### Finding the pressure that gives NbN (wurtzite) the wanted Fermi velocity

Here we search for the pressure that gives NbN (wurtzite) a Fermi velocity of 3.22 ×10⁵ m/s, within 0.01 ×10⁵ m/s. Each run is a calculation with PBEsol in Quantum ESPRESSO 7.5. The available settings are 0, 3, 6 and 9 GPa, and runs can only be done at these values.

The calculation at 0 GPa comes first and gives 3.29 ×10⁵ m/s. Here is what we know so far: the first run used the end of the range, and its value is too high. The remaining settings all lie on one side of it. Trying 3 GPa next, we get 3.26 ×10⁵ m/s. The linear estimate from the last two runs is about 7.0 GPa. The closest setting we can use is 6 GPa, which gives 3.23 ×10⁵ m/s. This falls within the tolerance, so the search is finished.

The table below lists every run described above, in the order in which it was made.

| pressure (GPa) | mean Fermi velocity (×10⁵ m/s) |
|---|---|
| 0 | 3.29 |
| 3 | 3.26 |
| 6 | 3.23 |